For MgZnO2 (R-3m), the biaxial strain in the (0001) plane was sought at which the density equalled 5.032 g/cm³ to within 0.009 g/cm³. All runs used PBE+D3 in CP2K. Runs were possible only at 0, +0.8, +1.6 and +2.4 %.

The starting point was 0 %. The result was 5.142 g/cm³. It was known that stretching a crystal usually lowers its density. As the current value was too high, the search moved to +0.8 %, which gave 5.084 g/cm³. A linear estimate from the last two results put the target at about +1.52 %. The run was made at +1.6 %, the closest setting, and gave 5.027 g/cm³. This satisfied the target value, 5.032 g/cm³, within the tolerance. The search was stopped after three runs.